# Screening films that contain tellurium by minimum direct gap

Which of 12 films that contain tellurium has a minimum direct gap of 2.22 eV, within 0.08 eV? We calculate the minimum direct gap one candidate at a time with PBEsol in VASP.

We start from the mean nearest-neighbour distance of the candidates, which earlier calculations provide and the following table shows.

```
candidate           crystal structure                    film  mean nearest-neighbour distance (Å)
Zn2TeS(11-20)                    P3m1                   6.1 Å                                 2.35
SnPb3Te2Se2(100)                 C2/m                  21.6 Å                                 3.00
Cd2Pb3Te4Se(11-20)               R-3m                   4.4 Å                                 2.82
Zr3Sn3Te2S10(110)                   –  8 Å, Te at the surface                                 2.48
Zn4CdTe2Se3(11-20)                R3m                   6.2 Å                                 2.48
MgHg4Te5(100)                   I-4m2                   4.6 Å                                 2.75
SnPb4Te4Se(11-20)                 R3m                   4.5 Å                                 2.94
SbTe(10-10)                     P-3m1                   5.0 Å                                 2.81
HgTe(10-10)                    P3_121                   6.5 Å                                 2.74
InAgTeS(11-20)                    R3m                   4.0 Å                                 2.41
Bi2Sb2Te3S3(010)                   Cm                   4.1 Å                                 2.58
Al2TeC(11-20)                     R3m                   3.6 Å                                 2.06
```

Among films that contain tellurium, a larger mean nearest-neighbour distance mostly goes with a smaller minimum direct gap, according to earlier results. This guides our choice of candidates. A first calculation for Zn4CdTe2Se3(11-20) yields 1.76 eV. That is too low, so we take a crystal with a smaller mean nearest-neighbour distance: Zn2TeS(11-20), with 2.35 Å. It gives 2.21 eV. This meets the target 2.22 eV, so this crystal is the one we look for. The search ends after two runs.